# Finding a target mean nearest-neighbour distance among crystals that contain antimony

The task is to find, among 9 crystals that contain antimony, one whose mean nearest-neighbour distance is 2.68 Å within 0.01 Å. The mean nearest-neighbour distance comes from PET-OMAD-S calculations in UPET, run for one candidate at a time. The mean atomic mass is already known for every candidate and is listed below.

```
candidate	structure	mean atomic mass (u)
Al3GaSb2P2	R3m	57.0
Nb6BiSb	Pm-3	111.0
AlGaInSb3	Imm2	96.1
LiSbSe2	Cm	71.7
TaSbO5	Amm2	54.7
Al7InSb2As2P4	Cm	51.3
Al4SbAs2P	R3m	51.3
KHgSb	P6_3mc	120.5
AlIn4SbAs3P	P1	86.4
```

In earlier results for crystals that contain antimony, the mean atomic mass and the mean nearest-neighbour distance mostly rise together. A higher mean atomic mass therefore points to a larger mean nearest-neighbour distance, and that guides the choice. For Al4SbAs2P, the first candidate, the result is 2.45 Å. The result is below the target, so I moved to a crystal with a higher mean atomic mass, namely LiSbSe2 at 71.7 u. It gives 2.64 Å. Since the value falls short, a candidate with a higher mean atomic mass comes next. That is AlIn4SbAs3P (86.4 u), which gives 2.53 Å. This run on AlIn4SbAs3P did not follow the expected trend, so the mean atomic mass is not the only thing that counts. The search continues. To bring the value up, the next candidate has a higher mean atomic mass: AlGaInSb3 (96.1 u). The result is 2.69 Å. That matches the target within the tolerance, so the search stops with this crystal.